Finding the share of Si replaced by Sn that gives Si2GeN4 (I-42d) the wanted Debye temperature

Here the target is a Debye temperature of 543.23 K for Si2GeN4 (I-42d), within 10.00 K, and the quantity we vary is the share of Si replaced by Sn. Calculations are done with SevenNet-l3i5 in SevenNet 0.13.0. Keep in mind that calculations are available only at 25, 50, 75 and 100 %, so the answer has to be one of these settings.

The calculation at 75 % comes out at 451.54 K. The value is below the target. With only one point we cannot yet tell the direction, so we try 50 %, which gives 550.15 K. That is within the tolerance, which ends the search after two runs.